The share of Ni replaced by Co at which the volume per atom of Ni3Pt (Cmmm) reaches 11.88 Å³, within 0.02 Å³, is determined from calculations with EAM in LAMMPS. Runs are possible at 0, 16.7, 50, 83.3 and 100 % only, and no other settings were considered.

Starting at 16.7 %, the calculation yields 11.54 Å³. As the value is too low and one run gives no indication of the direction to take, the calculation is repeated at 50 %, yielding 11.69 Å³. The straight line through the two latest values crosses the target at roughly 92 %. Accordingly, 100 % is chosen as the nearest available setting, and 11.88 Å³ is obtained. This is within the tolerance of the target, 11.88 Å³, and the search was ended after three runs.